This brief seeks the biaxial strain in the (001) plane that brings the band gap of Cs2GePbI6 (Fm-3m) to 0.76 eV within 0.01 eV, using vdW-DF-cx in SIESTA. Before the calculations, the structures were relaxed using PBEsol. No settings other than 0, +1, +2 and +3 % are available for calculation.

Starting at 0 % gives 0.72 eV.

An extreme setting was tried first and gave too low a value. The remaining options all lie on one side, so +1 % comes next: 0.76 eV.

That is close enough to 0.76 eV, and the search finishes here.